Al2SeS (single layer): choosing the biaxial strain in its plane to reach a given band gap

Calculations with Quantum ESPRESSO at the PBEsol level were used to find the biaxial strain in its plane for which the band gap of Al2SeS (single layer) lies within 0.01 eV of 1.83 eV. Only a fixed set of settings could be run, namely 0, +1, +2 and +3 %.

I began at 0 %, which gave 2.00 eV. Since the first result, taken at the outermost setting, was too high, only one direction was left to explore. The next run used +2 % and returned 1.89 eV. According to a linear estimate, the target lies at about +3.1 %. The run at +3 %, as close to this as the settings allow, gave 1.83 eV. This is within the tolerance, so the search ended there after three runs.